Adjustment of the pressure to reach a chosen Debye temperature for Pt (fcc)

For Pt (fcc), we look for the pressure giving a Debye temperature of 200.60 K, accepting results within 1.00 K. The calculations use PET-OMAD-S in UPET. Calculations can be carried out only at 0, 2.5, 5 and 10 GPa, so any answer is restricted to these settings.

The search begins with a run at 0 GPa. The result is 185.91 K. With the first run at the limit of the range giving too low a value, the remaining settings all lie on one side of it. Of these, 2.5 GPa is taken next. The result is 193.22 K.

The last two runs, joined by a straight line, point to about 5.0 GPa. Running at the nearest available setting, 5 GPa, gives 200.46 K. That is within the tolerance of the target value, and no further runs are needed.